# Finding a crystal with a chosen Young's modulus among crystals that contain gallium

We have 13 crystals that contain gallium. We want one with a Young's modulus of 184.2 GPa, give or take 6.0 GPa. Each candidate is calculated in turn with SevenNet-l3i5 in SevenNet 0.13.0.

The formation energy of every candidate is known from earlier calculations. Here they are.

```
candidate           formation energy (eV/atom)
MgGaIn2 (I-4m2)                          -0.02
YSc2Ga2N5 (I-4m2)                        -1.10
GaInBAs3 (P3m1)                           0.05
ZnGa2O4 (spinel)                         -1.78
AlGaCu2O4 (P312)                         -1.70
AlGa3In2Sb6 (Cm)                         -0.13
GaHgSbS (R3m)                            -0.22
AlGa3Cu4O8 (C2/m)                        -1.51
Ga2In3Sb3As2 (R3m)                       -0.13
AlGa3Sb3P (P3m1)                         -0.16
HfGa6W (C2/m)                            -0.15
Al2GaB3N6 (P3m1)                         -0.78
GaPt3 (Cu3Au type)                       -0.45
```

The trend holds within crystals that contain gallium. Earlier results link a higher formation energy to a lower Young's modulus in most cases. So the formation energy guides the choice.

We start with AlGaCu2O4. The result is 166.0 GPa.

The last result is too low. So the next candidate has a lower formation energy: ZnGa2O4, at -1.78 eV/atom. It gives 187.0 GPa.

This is the crystal we wanted. No further candidates are needed.